Search over biaxial strain in the (010) plane for the mean nearest-neighbour distance of Ni3PtSi3Ge (Pm)

Ni3PtSi3Ge (Pm), mean nearest-neighbour distance. Want 2.3419 Å, within 0.0008 Å. Will scan biaxial strain in the (010) plane. PET-OMat-S calculations in UPET 0.3.1. The available settings are -1, 0, +1 and +2 %. Nothing in between can be run.

Run 1, at +1 %, gives 2.3466 Å. -1 % is next, because stretching a crystal usually moves its atoms apart and the value so far is too high. It gives 2.3365 Å.

By a straight line through the last two points, the target lies at about +0.1 %. The run at 0 %, the closest setting available, gives 2.3415 Å. This is within the tolerance of the target. The search ends.